A search over the share of Ti replaced by Ni for the lattice parameter a of YTiO3 (Pnma)

The lattice parameter a of YTiO3 (Pnma) depends on the share of Ti replaced by Ni, and the task is to find the setting at which it equals 5.638 Å within 0.007 Å. All calculations use PBE in the unnamed plane-wave code. It should be kept in mind that the runs are restricted to the settings 0, 25, 50, 75 and 100 %.

At 25 %, the first run gives a value of 5.691 Å. The result so far is too high, but with only one point the direction of change is not yet known. A second run at 75 % gives 5.620 Å. The runs at 25 % and 75 % fall on either side of the target, and so 50 %, lying between them, is chosen next. It yields 5.642 Å. With this result the target of 5.638 Å is met within the tolerance, and the search ends. Between the runs, an interpolation places the exact value of 5.638 Å at about 54.5 %.